Which of 11 crystals of three elements has a bulk modulus of 295.33 GPa, within 8.00 GPa? To answer this, the bulk modulus is calculated with SevenNet-0 in SevenNet 0.13.0 for one candidate after another.

Previous calculations provide the volume per atom for all candidates, summarised here.

| candidate | structure | volume per atom (Å³) |
|---|---|---|
| VMo2N3 | P6_3/mmc | 9.75 |
| La2BC3 | Amm2 | 17.50 |
| AlCoRh | Pmmm | 16.13 |
| W2MoSi6 | Fmmm | 13.68 |
| YInN2 | P3m1 | 17.27 |
| V4GaTe8 | F-43m | 27.45 |
| Ti4NbN5 | Immm | 9.92 |
| Ti2MoGe2 | P4/mbm | 15.88 |
| NbPt2Mo5 | P-4m2 | 16.19 |
| Al8Cu3Rh | C2 | 15.05 |
| AlB5Sb6 | Cm | 19.75 |

In earlier results for crystals of three elements, the volume per atom and the bulk modulus mostly move in opposite directions, so that a larger volume per atom tends to mean a lower bulk modulus. The candidates are picked with this in mind.

1. Starting with AlB5Sb6, the calculated bulk modulus is 97.76 GPa.
2. That is too low. A candidate with a smaller volume per atom is needed, so Ti4NbN5 (9.92 Å³) comes next and gives 289.79 GPa.

The result lies within the tolerance, which makes this the crystal the search set out to find.